## Searching crystals that contain arsenic for a given mean nearest-neighbour distance

We search 13 crystals that contain arsenic for a mean nearest-neighbour distance of 2.42 Å, within 0.02 Å. The calculations use r2SCAN in VASP 6.6.1. One candidate is done at a time. Candidates and their known mean atomic mass:

| candidate | mean atomic mass (u) |
|---|---|
| Zn2GeSnAs4 (Aem2) | 77.72 |
| Hg2GeSnAsP3 (P1) | 95.05 |
| InAsO4 (Cmmm) | 42.29 |
| CaSiAsP (I2_12_12_1) | 43.51 |
| GaIn4Sb4As (R-3m) | 109.10 |
| Ga2In3As5 (C2) | 85.85 |
| Rb2SnAs2 (Ibam) | 87.90 |
| K2SnBiAsS6 (P3) | 61.20 |
| TaNbAsP (Pmm2) | 94.94 |
| YAl2InAs4 (P4/mmm) | 69.67 |
| Ga3AsP2 (P3m1) | 57.67 |
| GaInAs2 (R3m) | 83.60 |
| In2AsP (Pmn2_1) | 83.88 |

Among crystals that contain arsenic, earlier results link the two properties. When the mean atomic mass is higher, the mean nearest-neighbour distance is mostly larger. The choice follows this.

The search begins with InAsO4, whose mean nearest-neighbour distance is 1.88 Å. The result is below the target. So the next pick is In2AsP, with a higher mean atomic mass of 83.88 u. It gives 2.58 Å. From the last two results, a straight line gives a mean atomic mass of about 74.37 u. The candidate Zn2GeSnAs4, at 77.72 u, is nearest. It gives 2.45 Å. A straight line through the last two results puts the target at a mean atomic mass of about 76.30 u. Of the candidates left, YAl2InAs4 comes nearest, at 69.67 u. It gives 2.74 Å. For YAl2InAs4 the value went the wrong way. The rule of thumb failed here. The mean atomic mass is not the only factor. The search continues. Since the result is too high, the next candidate has a lower mean atomic mass. This is CaSiAsP, with 43.51 u. Its result: 2.43 Å. This is the crystal that was sought.